### Searching crystals of space group Amm2 that contain nitrogen for one with a wanted shear modulus

The question was which of 10 crystals of space group Amm2 that contain nitrogen comes to a shear modulus of 107 GPa, within 4 GPa. I calculated the shear modulus one candidate at a time with PET-OMat-S in UPET 0.3.1. Each candidate's volume per atom was already available from earlier calculations, and the table below lists them.

```
candidate  volume per atom (Å³)
VW2CN2                    9.931
Zr3HfCN3                 12.253
Ti3Nb2VN6                 9.898
Zr3TiN2                  15.251
TaWMo2N4                 10.422
Sr4In2PN                 30.653
Ta2VCN2                  11.158
ZrHf3CN                  16.108
Nb2WCN2                  10.962
W3Mo2N5                  10.283
```

In earlier results for crystals of space group Amm2 that contain nitrogen, the ones with a larger volume per atom mostly have a lower shear modulus, so I picked candidates with that in mind.

The search began with W3Mo2N5, at 133 GPa. This was too high, which called for a larger volume per atom. I chose Zr3HfCN3 at 12.253 Å³, and the result was 145 GPa. Against expectation, the value for Zr3HfCN3 drifted away from the target, a sign that the volume per atom is not all that matters. I went on searching. Being too high, the result pointed to a crystal with a larger volume per atom. That was Zr3TiN2, at 15.251 Å³, with a result of 106 GPa. This is therefore the crystal the search was meant to find, reached after three runs.